The task is to pick, from 12 crystals of space group P4/mmm, the one whose density is 9.25 g/cm³ within 0.20 g/cm³. We work through the candidates one by one, using r2SCAN+rVV10 in VASP. Before starting, it helps to list what we already know: the mean atomic mass of every candidate.

```
candidate  mean atomic mass (u)
Ba2HfNbO6                    64
NaYSn2O6                     45
GaInTe2                     110
Ga2PN                        46
InCuAu2                     143
NbCo2Ni                      67
Al2PN                        25
BaAl2PbO6                    49
LuMgNO                       57
NaLaSn2O6                    50
HgPbTe2                     166
NaScSn2O6                    40
```

A useful pattern from earlier results: among crystals of space group P4/mmm, a higher mean atomic mass mostly comes with a higher density. We will use this as a guide.

To begin, we take NaYSn2O6, which gives 5.81 g/cm³. Since the value falls short, we look for a higher mean atomic mass. NbCo2Ni has 67 u, and its result is 9.39 g/cm³. This lies within the tolerance, so the search ends with this crystal.